## NaCl (rock salt): the volume per atom needed for a target band gap

Target: a band gap of 9.24 eV, within 0.01 eV, for NaCl (rock salt). Setting varied: volume per atom. Method: BHLYP in the unnamed code. Only the settings 21.813, 22.249, 22.685 and 23.121 Å³ can be computed.

Run one, at 21.813 Å³: 9.43 eV.

An extreme setting was tried first and returned a value above the target. The search continues on the one side left, with 22.685 Å³, which gives 9.24 eV.

This matches the target within the tolerance. The search ends here, after two runs.